The question addressed here is what biaxial strain in the (100) plane gives ScAlN2 (P4/mmm) a strain normal to the plane of −0.461 %, to within 0.090 %. Each step is a calculation with revPBE, carried out in ABINIT. The available settings are limited to -2.4, -1.2, +1.2 and +2.4 %.

At −1.2 %, the starting point, the result is 0.480 %.

The value so far is too high. Since a crystal that is stretched in a plane usually gets thinner across it, the next run used +2.4 %, which gave −0.805 %.

From a linear estimate the target should lie at roughly +1.4 %. The run is made at +1.2 %, the closest available setting, and returns −0.427 %.

This meets the target within the tolerance, and the search finished after three runs.